The thickness of a film with (010) faces at which the mean nearest-neighbour distance of ZnGaAgSe3 (Cm) equals 2.4045 Å, to within 0.0020 Å, is found by calculations in the unnamed code with PBEsol. Runs can be carried out at 4, 6, 8 and 10 Å and at no other setting.

The first run, at 8 Å, gives 2.4079 Å. Too high. To find the direction, a second run follows at 4 Å, with the result 2.3814 Å.

The results at 4 Å and 8 Å bracket the target. A run at 6 Å, which lies between them, gives 2.4039 Å. The deviation from the target 2.4045 Å is within the tolerance. The search ends here.